# Screening crystals of four elements for a target mean nearest-neighbour distance

AM05 calculations in SIESTA, one candidate at a time, seek a mean nearest-neighbour distance of 2.01 Å (within 0.03 Å) among 9 crystals of four elements.

The mean atomic mass of each candidate is already known:

| candidate | structure | mean atomic mass (u) |
|---|---|---|
| CsYCdSe3 | Cmcm | 95.19 |
| HfNbW2O8 | P2/m | 63.92 |
| CaTi2PbO6 | P4mm | 43.90 |
| BaSrRu2O6 | Imm2 | 52.31 |
| SrCuBiS3 | Cmcm | 76.05 |
| MnCdSeS | R3m | 69.59 |
| ZrVW2Si4 | Pm | 77.77 |
| Pd3RuSi2Ge2 | Pm | 77.72 |
| LaYNb2O8 | I-4 | 45.13 |

Earlier results for crystals of four elements show that a higher mean atomic mass mostly goes with a larger mean nearest-neighbour distance. This guides the choice among the candidates. First candidate: LaYNb2O8, giving 1.97 Å. This is too low, so a crystal with a higher mean atomic mass comes next: HfNbW2O8, with 63.92 u. It gives 1.99 Å. The result is within the tolerance, and this crystal is the one sought.